Exercise: which of 11 crystals that contain titanium has a formation energy of −0.249 eV/atom, within 0.050 eV/atom? The formation energy is calculated with r2SCAN-L in VASP 6.6.1, one candidate at a time.

The table below lists the mean atomic mass of each candidate, known in advance.

| candidate | structure | mean atomic mass (u) |
|---|---|---|
| Ti6AlSnC2 | Fm-3m | 46 |
| Ti3C2N | I4/mmm | 30 |
| Ti2TaGe6 | C222 | 79 |
| Ti2NbGe6 | C222 | 69 |
| Ti2NiW | P4/mmm | 85 |
| Ti2InW | P4/mmm | 99 |
| TiMoN2 | P312 | 43 |
| Ti3TaC4 | Pm-3m | 47 |
| TiNb2Si2 | P4/mbm | 58 |
| Ti2VGe6 | C222 | 65 |
| MgTiN2 | P3m1 | 25 |

Earlier results for crystals that contain titanium show that a higher mean atomic mass mostly goes with a higher formation energy. This guides the choice.

Calculating Ti2InW first yields a formation energy of −0.180 eV/atom.

The result is above the target, so we move to a lower mean atomic mass and take Ti2NiW, at 85 u. Result: −0.192 eV/atom.

This is too high, so a crystal with a lower mean atomic mass comes next: Ti2TaGe6, with a mean atomic mass of 79 u. It gives −0.267 eV/atom.

This is the crystal sought, found after three runs.